To find an elastic constant C11 of 256.1 GPa within 20.0 GPa among 11 crystals of three elements, candidates are calculated one at a time with PET-OMat-S in UPET 0.3.1.

Values of volume per atom for all candidates, taken from earlier calculations, are as follows.

| candidate | structure | volume per atom (Å³) |
|---|---|---|
| Ga5Sb4P | R3m | 28.140 |
| GeSnC6 | P-42m | 9.594 |
| Zr2AsN | P4/mmm | 16.613 |
| Mn3Fe4Pt | P4/mmm | 11.892 |
| ZrHf3N4 | Pm-3m | 11.767 |
| AuIrTe2 | R-3m | 27.857 |
| NbZnNi2 | P4/mmm | 13.226 |
| TaW2N3 | P-62m | 10.594 |
| AlCoIr2 | P3m1 | 13.529 |
| VW3N4 | P3m1 | 11.641 |
| Y3Te3N | P-62m | 28.415 |

Earlier results for crystals of three elements show that those with a larger volume per atom mostly have a lower elastic constant C11, which guides the choice. The first candidate, ZrHf3N4, gives 513.3 GPa. Being too high, the result calls for a larger volume per atom. AuIrTe2, with 27.857 Å³, gives 107.9 GPa. The value falls short of the target, so Zr2AsN, with a smaller volume per atom of 16.613 Å³, comes next and gives 273.6 GPa. The search therefore ends here, with this crystal as the one sought.